### Screening of crystals of space group C2/m by mean nearest-neighbour distance

A mean nearest-neighbour distance of 2.7734 Å, within 0.0500 Å, was sought among 13 crystals of space group C2/m by calculating one candidate at a time with PBE in VASP.

Known values of mean atomic mass for the candidates are given in the table.

```
candidate	mean atomic mass (u)
NaSn2As2	82
Na2TaNbAs4	77
Au	197
KNa3Se2	44
Ni4Pt3	117
Mg6ZnCdO8	28
Ti2WMoC4	53
KLaAl8	39
CaV2O6	26
AlBAs2	47
MgGeC2N4	22
AgPTe3	104
GaInSb2	107
```

For crystals of space group C2/m, earlier results indicate that the mean nearest-neighbour distance is mostly larger where the mean atomic mass is higher. This was taken into account when the candidates were chosen.

The first candidate is GaInSb2, whose mean nearest-neighbour distance was calculated as 2.9488 Å.

As the value exceeded the target, NaSn2As2, whose mean atomic mass is lower at 82 u, was calculated next and gave 2.8010 Å.

Since the result corresponds to the target of 2.7734 Å, this crystal was taken as the one sought.